The question is which of 12 crystals of space group P3m1 has a Debye temperature of 251.9 K, within 20.0 K. Candidates were calculated one after another with PET-MAD-S 1.6 using UPET 0.3.1.

Values of the mean nearest-neighbour distance, obtained in earlier calculations, are available for all candidates and are listed below.

| candidate | mean nearest-neighbour distance (Å) |
|---|---|
| Al3Ga3AsN5 | 1.951 |
| TaWGe | 2.643 |
| NbVBC | 1.968 |
| Ga5InSb4As2 | 2.570 |
| Zr2TaSi3C6 | 1.977 |
| Al2InSbP2 | 2.434 |
| CdSnPbSe3 | 2.948 |
| MgHg5Se3S3 | 2.582 |
| Sc2GaN3 | 2.027 |
| MgBeCd2Te4 | 2.678 |
| TiNbB | 2.228 |
| CdHgS2 | 2.554 |

In the search, use was made of the tendency, seen in earlier results for crystals of space group P3m1, of a larger mean nearest-neighbour distance to go mostly with a lower Debye temperature.

The calculation for MgBeCd2Te4, taken first, gave 180.7 K.

Too low a result led to the choice of a crystal with a smaller mean nearest-neighbour distance, namely Ga5InSb4As2 (2.570 Å), which yielded 258.4 K.

With this, the sought crystal was found after two runs in total.